Using VASP with r2SCAN, we change the pressure for Zn3AsP (Cmme) until its lattice parameter b lies within 0.0200 Å of 8.0188 Å. The available settings are 0, 4, 8 and 16 GPa, and no others.

We start at 0 GPa and obtain 8.2260 Å. So far the result is too high, and pressure usually shortens the lattice parameters. The search therefore moves to 8 GPa and obtains 8.0112 Å. The result is close enough to 8.0188 Å, and the search ends here. Exactly 8.0188 Å would require about 7.72 GPa, by interpolation between the runs.